The aim here is to find the pressure at which W (bcc) has a density of 19.95 g/cm³, to within 0.02 g/cm³, using PBEsol in Quantum ESPRESSO. The calculations are limited to a fixed set of settings, namely 0, 2, 4 and 8 GPa.

At 4 GPa, the starting point, the result is 19.73 g/cm³. So far the value is too low. Since pressure raises the density, the next run moves to the side that this points to, with 8 GPa, and gives 19.95 g/cm³. This meets the tolerance, and the search ends here, having taken two runs in total.